The task is to find, among 15 crystals of two elements, one with a density of states at the Fermi level of 0.168 states/eV per atom, to within 0.030 states/eV per atom. Each candidate is calculated separately with LDA in the unnamed code.

The following table collects the volume per atom of the candidates from earlier calculations.

| candidate | volume per atom (Å³) |
|---|---|
| TaGe (zinc blende) | 23.502 |
| VB (rock salt) | 9.319 |
| VC (WC type) | 8.808 |
| ZnAl7 (R-3m) | 15.527 |
| VN (rock salt) | 8.254 |
| GeSn (NiAs type) | 22.976 |
| VC (P6_3/mmc) | 10.052 |
| Al7Pb (R-3m) | 18.160 |
| Mg3Al4 (C2/m) | 18.105 |
| VC (NiAs type) | 8.938 |
| GePb (zinc blende) | 30.632 |
| MgAl7 (R-3m) | 16.445 |
| Al7In (R-3m) | 17.085 |
| GeSn (zinc blende) | 27.784 |
| VH (rock salt) | 7.239 |

To choose among the candidates, we use what earlier results for crystals of two elements show: a larger volume per atom mostly comes with a lower density of states at the Fermi level.

For Al7In, the first candidate, the calculated density of states at the Fermi level is 0.403 states/eV per atom.

That is too high, so the next candidate has a larger volume per atom: GeSn (NiAs type), with 22.976 Å³. It gives 0.533 states/eV per atom.

Contrary to the rule of thumb, GeSn (NiAs type) takes the value further from the target. Clearly the volume per atom is not the only factor, and we go on. Since the result lies above the target, we turn to a crystal with a larger volume per atom. This is GePb, at 30.632 Å³, and it gives 0.157 states/eV per atom.

With this result the search is complete, and this is the crystal that was looked for.